Finding the biaxial strain in the (10-10) plane that gives LiPd (WC type) a chosen volume per atom

The aim is to find the biaxial strain in the (10-10) plane at which LiPd (WC type) has a volume per atom of 14.01 Å³, to within 0.04 Å³. Each trial setting is calculated with PET-OMAD-S using UPET. Runs are available at -1.5, 0, +1.5 and +3 % and at no other settings.

We begin at +1.5 % and obtain 13.76 Å³.

The value obtained so far is too low. Since stretching a crystal usually gives it more volume, the next run uses +3 %, which gives 14.00 Å³.

That meets the target: at +3 % the result is 14.00 Å³, found after two runs.